## The pressure needed for a given density of Zr2InS3 (P-3m1)

This section finds the pressure at which the density of Zr2InS3 (P-3m1) comes to 5.235 g/cm³, within 0.010 g/cm³, using calculations with MACE-MPA-0 in MACE. Calculations are available only at 0, 0.5, 1 and 1.5 GPa.

Starting at 0 GPa, the result is 5.108 g/cm³. The value found up to this point is too low. Pressure raises the density, so the search moves to 1 GPa, where the result is 5.242 g/cm³. Since the value is now within the tolerance, no further runs are needed. The search took two runs in all. By interpolation between the runs, the setting for exactly 5.235 g/cm³ is about 0.948 GPa.